## Tuning the density of PdSb (NiAs type) by varying the biaxial strain in the (10-10) plane

This search looked for the biaxial strain in the (10-10) plane that gave PdSb (NiAs type) a density of 9.246 g/cm³, within 0.010 g/cm³. The density was calculated with revTPSS, using VASP 6.6.1. For this question, the available settings were 0, +1.5, +3 and +4.5 %, and each run used one of these values.

The search began at 0 %, with a result of 9.425 g/cm³.

At this point the value was too high. From physics, stretching a crystal usually lowers its density. Following this, +3 % was run next and gave 9.251 g/cm³.

The result was within the tolerance, and the search ended here after two runs.